### Finding the strain along [11-20] under uniaxial stress that sets the density of Ag2O (CdI2 type)

For Ag2O (CdI2 type), the strain along [11-20] under uniaxial stress is adjusted until the density comes to 9.092 g/cm³, within 0.005 g/cm³. The density is calculated with PBE+D4 in the unnamed code. Runs are available only at -2, -1, 0, +1 and +2 %.

Run one is at 0 % and gives 9.115 g/cm³. The last result was too high. The next setting was chosen on the side indicated by a known effect. That effect is that stretching a crystal usually lowers its density. With +2 %, the value is 9.071 g/cm³. From a straight line through the last two runs, the target lies at about +1.0 %. At +1 %, the nearest setting, the result is 9.092 g/cm³. This is within the tolerance of the target, so the search stops.